## Screening crystals that contain magnesium by minimum direct gap

This entry searches 10 crystals that contain magnesium for one whose minimum direct gap is 4.1 eV to within 0.1 eV. Candidates are calculated one after another with PBE+D3, using CP2K 2026.2. Before these calculations, each structure was relaxed with PBEsol. What is known beforehand is the mean atomic mass of each candidate, as given below.

```
candidate          mean atomic mass (u)
Mg3Zn5Se4S4 (Pm)                   52.7
Mg2SiSnN4 (I-4)                    31.4
MgZn3Te4 (I-42m)                   91.4
MgSiO3 (C2/c)                      20.1
Mg2ZnO3 (Immm)                     27.0
MgZn4O5 (R3m)                      36.6
Mg2AlTlCl8 (Cmmm)                  47.0
MgZnCdO3 (P3m1)                    41.7
MgZnSi2N4 (P2_1)                   25.2
Mg2ZnO3 (P-3m1)                    27.0
```

Earlier results for crystals that contain magnesium point to a tendency for the minimum direct gap to be smaller when the mean atomic mass is higher, and the search makes use of this.

The search opens with Mg3Zn5Se4S4, for which the result is 1.9 eV.

The value is too low, which points to a lower mean atomic mass. The next choice, MgSiO3 at 20.1 u, yields 4.9 eV.

As the result is too high, the search moves to a higher mean atomic mass and takes Mg2SiSnN4 (31.4 u), which comes out at 2.7 eV.

By a linear estimate from the last two results, the target corresponds to a mean atomic mass near 24.2 u. The closest remaining candidate is MgZnSi2N4 (25.2 u), which yields 4.1 eV.

With this the result falls inside the tolerance, which identifies the crystal that was looked for.